## Which of the crystals of space group I-4m2 reaches a chosen band gap

Which of 12 crystals of space group I-4m2 has a band gap of 2.96 eV, within 0.10 eV? We calculate the band gap with rSCAN in GPAW, one candidate at a time.

For each candidate, the volume per atom is already known from previous calculations. The table collects these values.

| candidate | volume per atom (Å³) |
|---|---|
| ZrHfSe4 | 26.73 |
| AlGa2As2P | 22.09 |
| AlGa2N3 | 11.26 |
| AlGa2As3 | 22.91 |
| Al2GaP3 | 20.50 |
| In3SbP2 | 28.53 |
| Al2InSbP2 | 24.87 |
| GaIn2As3 | 26.49 |
| ZrHfO4 | 14.09 |
| AlIn2N3 | 13.60 |
| SiSn | 21.43 |
| AlB2As3 | 16.53 |

The choice of the next candidate follows a trend seen in earlier results for crystals of space group I-4m2: a larger volume per atom mostly comes with a smaller band gap.

We begin with ZrHfSe4, which gives 0.29 eV. Too low a value calls for a smaller volume per atom. With 16.53 Å³, AlB2As3 fits, and its calculation yields 0.89 eV. We are below the target and move to AlIn2N3, whose volume per atom of 13.60 Å³ is smaller. This gives 0.88 eV. Here AlIn2N3 departs from the expected trend and moves away from the target, so more than the volume per atom matters. The search continues. Since the result falls short of the target, the next candidate has a smaller volume per atom. We take AlGa2N3 (11.26 Å³) and find 2.92 eV. The result meets the target of 2.96 eV, so this crystal is the one sought.